Among 12 films with (11-20) faces, the one with a surface energy of 2.1 J/m², within 0.1 J/m², was sought. The surface energy was calculated for one candidate at a time with MACE-MPA-0 in MACE 0.3.16.

For each candidate, the mean nearest-neighbour distance is known from previous calculations and is shown in the table below.

```
candidate          crystal structure   film  mean nearest-neighbour distance (Å)
Ga2InSb2As(11-20)               P3m1  8.8 Å                                 2.61
YAl3N4(11-20)                   P3m1  6.5 Å                                 1.89
MgPbSeS(11-20)                   R3m  6.0 Å                                 2.62
BaSrO2(11-20)                  P-6m2  9.1 Å                                 2.51
ZrTiNbN3(11-20)                 P3m1  9.3 Å                                 2.09
MnZn4Se5(11-20)                  R3m  4.1 Å                                 2.42
Ti4C3N(11-20)                   R-3m  4.5 Å                                 2.06
Ti3WC4(11-20)                   R-3m  7.7 Å                                 2.08
NbS(11-20)                 NiAs type  9.8 Å                                 2.46
CaZn2SbAs(11-20)                P3m1  6.4 Å                                 2.65
HfBe2(11-20)                  P6/mmm  5.7 Å                                 2.30
AlInAs2(11-20)                   R3m  8.4 Å                                 2.51
```

For films with (11-20) faces, earlier results indicate that the surface energy is mostly lower where the mean nearest-neighbour distance is larger. This was taken into account when the candidates were chosen.

A value of 0.4 J/m² was obtained for the first candidate, Ga2InSb2As(11-20).

As the value fell short of the target, HfBe2(11-20), whose mean nearest-neighbour distance is smaller at 2.30 Å, was calculated next and gave 2.1 J/m².

The search was accordingly concluded, this crystal being the one that was looked for.